One candidate at a time, WC calculations in SIESTA 5.4.2 give the mean nearest-neighbour distance of 16 crystals of space group P-62m until one reaches 2.570 Å, within 0.030 Å. Known in advance, the mean atomic mass of each candidate is listed below:

```
candidate   mean atomic mass (u)
NbWSi                     101.61
Ca3Ag3AsP2                 64.52
ZrNiCu                     71.15
YMgPt                     102.76
Ba2H3NO6                   32.31
NbReSi                    102.40
La3TiO6                    56.06
TaMo2N3                    69.15
Y3TiO6                     41.06
ZrAlNi                     58.97
La3VO6                     56.37
NbCrSi                     57.66
Sc6FeSb2                   63.23
YGaPt                     117.90
Sc3TiO6                    27.87
Ni2Si                      48.49
```

The choice rests on earlier results for crystals of space group P-62m. There, the mean nearest-neighbour distance is mostly larger where the mean atomic mass is higher. Starting with La3TiO6 gives 2.129 Å. To bring the value up, the next candidate has a higher mean atomic mass: ZrNiCu (71.15 u). It returns 2.515 Å. The last result is below the target, so the search moves to a higher mean atomic mass. NbWSi, with 101.61 u, gives 2.560 Å. Done in three runs: this crystal is the one that was looked for.